# A screen of crystals that contain boron by band gap

Which of 13 crystals that contain boron has a band gap of 3.6 eV, within 0.2 eV? The band gap is calculated for one candidate at a time. The calculations use PBE in GPAW 26.7.0. The crystal structures were relaxed beforehand with PBEsol. No calculation is needed for the mean atomic mass. It is known for every candidate, as listed.

| candidate | structure | mean atomic mass (u) |
|---|---|---|
| FeB | Cmcm | 33 |
| LuBO3 | R-3c | 47 |
| In3BN4 | P-43m | 51 |
| FeNiB2 | Pmc2_1 | 34 |
| CaAlSnBO6 | R3 | 29 |
| Ba2Zr6BCl17 | I4/m | 55 |
| AlGa2BN4 | Cm | 29 |
| GaBSbP | Pmm2 | 58 |
| Al3BAs4 | Amm2 | 49 |
| Sc3BBi | Pm-3m | 71 |
| NbB | Cmcm | 52 |
| InB3N4 | P-43m | 25 |
| InB5N6 | P31m | 21 |

The choice is guided by earlier results. In crystals that contain boron, the mean atomic mass and the band gap mostly move in opposite directions. A higher mean atomic mass points to a smaller band gap.

1. First comes InB5N6. Its result is 4.4 eV.
2. That is too high. So the next crystal should have a higher mean atomic mass. The choice is CaAlSnBO6, with a mean atomic mass of 29 u. It gives 3.0 eV.
3. A linear estimate from the last two results gives a mean atomic mass of about 26 u. InB3N4 is nearest among those left. Its mean atomic mass is 25 u, and it gives 3.5 eV.

This crystal meets the target of 3.6 eV. The search is complete.